**A target extinction coefficient at 589 nm among crystals of three elements**

Which of 14 crystals of three elements has an extinction coefficient at 589 nm of 2.02, within 0.10? I calculate the extinction coefficient at 589 nm with PBEsol in VASP, one candidate at a time. I start from the band gap of each candidate, known from earlier calculations:

```
candidate         structure  band gap (eV)
TaNbRh6              P4/mmm           0.00
Mn4Ga5Ni             P4/mmm           0.00
VTlF8                  Amm2           1.55
HfGeO3     cubic perovskite           1.46
CaMoO3               I4/mcm           0.00
Ba3PbO4                Amm2           1.76
Al7InN8               P-3m1           3.68
V2MoO8                 Cmm2           0.70
CaWO4                I4_1/a           3.99
LiVO3                   R-3           2.58
AlCuS2             P6_3/mmc           1.29
Mn4Al5Co             P4/mmm           0.00
In6FeOs              Pmn2_1           0.21
LaLuO3                 Pnma           4.16
```

For crystals of three elements, earlier results suggest that the extinction coefficient at 589 nm is mostly lower where the band gap is larger. I let this guide the search. For Al7InN8, the first crystal I calculate, the result is 0.00. Too low, so the next candidate should have a smaller band gap. I pick VTlF8, with 1.55 eV, which gives 0.00. The value falls short of the target, so I move to Mn4Ga5Ni, whose band gap of 0.00 eV is smaller. The calculation gives 2.89. If I draw a straight line through the last two results, the target falls at a band gap of about 0.47 eV. The closest remaining candidate is V2MoO8, at 0.70 eV, and it yields 0.25. Fitting a straight line through the two latest results, I estimate a band gap of about 0.23 eV. No remaining crystal is closer than In6FeOs, with 0.21 eV, which gives 2.08. This crystal meets the requirement, so no further candidates need to be checked.